The goal is an effective hole mass of 0.4 mₑ, within 0.1 mₑ. The candidates are 9 crystals of space group I4/mmm. We calculate them one after the other with PBEsol, using Quantum ESPRESSO. Earlier calculations provide one more number per candidate, the minimum direct gap. See the table.

```
candidate     minimum direct gap (eV)
Li2La2Ti3O10                    2.231
Ba3Sc2O6                        2.007
CaC2                            2.150
Ba3Sc2O5F2                      4.165
Y2GaN3                          0.692
Sr2ZrO4                         3.261
Ca2ZnN2                         1.050
Rb2HgO2                         2.239
Sr4Ti3O10                       2.169
```

Earlier results for crystals of space group I4/mmm show a pattern. Those with a larger minimum direct gap mostly have a larger effective hole mass. This guides our choice.

The search begins with Rb2HgO2, which gives 2.1 mₑ. The result is too high. Next comes a crystal with a smaller minimum direct gap. We take Y2GaN3 (0.692 eV) and get 0.4 mₑ. The search ends here, after two runs. This is the crystal we looked for.